Screening of crystals that contain phosphorus for a given minimum direct gap

Calculations with RPBE in SIESTA 5.4.2 were used to find which of 10 crystals that contain phosphorus has a minimum direct gap of 1.241 eV, within 0.100 eV. We calculated one candidate at a time.

The mean nearest-neighbour distance of each candidate is known from earlier calculations and is listed below.

```
candidate  structure  mean nearest-neighbour distance (Å)
BP          wurtzite                                1.981
Al2SbP          P3m1                                2.491
Al8As5P3         R3m                                2.450
Al2AsP           R3m                                2.437
Ga3SbP2         Imm2                                2.468
Al3Sb2P        I-4m2                                2.584
B2PN           P-4m2                                1.750
Al2GaAs2P       P3m1                                2.466
Al3SbAsP        P3m1                                2.489
NbPO5         P4/nmm                                1.614
```

In earlier results for crystals that contain phosphorus, crystals whose mean nearest-neighbour distance is larger mostly have a smaller minimum direct gap. We rely on this trend when selecting candidates.

The first candidate was Al3Sb2P, with a minimum direct gap of 0.873 eV.

With the result below the target, we turned to Ga3SbP2, whose mean nearest-neighbour distance of 2.468 Å is smaller. It yielded 0.332 eV.

The value for Ga3SbP2 moved away from the target, which the rule of thumb did not predict. Other factors besides the mean nearest-neighbour distance are involved. Since the value was below the target, we chose a crystal with a smaller mean nearest-neighbour distance. The choice was BP, at 1.981 Å, which gave 2.768 eV.

The value was too high. The next candidate, Al8As5P3, has a larger mean nearest-neighbour distance of 2.450 Å, and it gave 1.912 eV.

The last result exceeded the target. We therefore moved to a larger mean nearest-neighbour distance and calculated Al2GaAs2P (2.466 Å), obtaining 1.294 eV.

It is therefore the crystal that was looked for. The search required five runs.